### In search of the right shear strain between [100] and [001]: the mean nearest-neighbour distance of Sr2TaFeO6 (P4/mmm)

At which shear strain between [100] and [001] does the mean nearest-neighbour distance of Sr2TaFeO6 (P4/mmm) reach 2.086 Å, within 0.001 Å? Calculations with PBEsol in VASP are used to answer this question. Within this study, a crystal can be computed at 0, +2.25, +4.5 and +6.75 % only.

At 0 %, the starting point, the calculation returns 2.094 Å.

With the extreme setting of the first run giving too high a result, every remaining candidate lay on a single side of it. Of these, +4.5 % was tried next, and the calculation returned 2.086 Å.

The value is acceptably close to 2.086 Å, and no further runs are required.